Adjustment of pressure to reach a set volume per atom for AlGaBN3 (P3m1)

Calculations with PET-MAD-S 1.6 in UPET were used to find at which pressure the volume per atom of AlGaBN3 (P3m1) came to 9.25 Å³, within 0.01 Å³. The available settings were limited to 0, 1.5, 3, 4.5 and 6 GPa, and no runs were made at other values.

A first calculation at 3 GPa yielded 9.14 Å³. The value so far was too low. Since pressure lowers the volume per atom, the next run used 1.5 GPa, which gave 9.20 Å³. A linear estimate from the last two runs gave about 0.2 GPa, and the calculation was therefore made at 0 GPa, the nearest setting, yielding 9.26 Å³. This was within the tolerance, and the search ended.